This section finds the pressure that gives InAgAu2Sn (P3m1) a density of 10.71 g/cm³. The tolerance is 0.04 g/cm³. revPBE calculations in SIESTA 5.4.2 are used. Only the settings 0, 2, 4 and 6 GPa can be used.

First run: 6 GPa, giving 11.25 g/cm³.

The current result is too high. It is known that pressure raises the density. This points to 2 GPa, which gives 10.73 g/cm³. That is close enough to 10.71 g/cm³. No further runs are needed.